This problem asks for the pressure that brings the density of Rb3CrBr6 (I4/mmm) to 3.4 g/cm³, within 0.1 g/cm³. Each run is a PBEsol calculation in GPAW. A run may be performed at each of the settings 0, 2, 4 and 8 GPa, but at no other setting.

At 8 GPa, the first calculation yields 4.4 g/cm³.

The current value is too high. It is known that pressure raises the density, so the search continues with 4 GPa, which yields 4.0 g/cm³.

The straight line through the two most recent results meets the target at roughly -2.0 GPa. At 0 GPa, the nearest setting available, the result is 3.4 g/cm³.

This is within the tolerance, and the search ends here.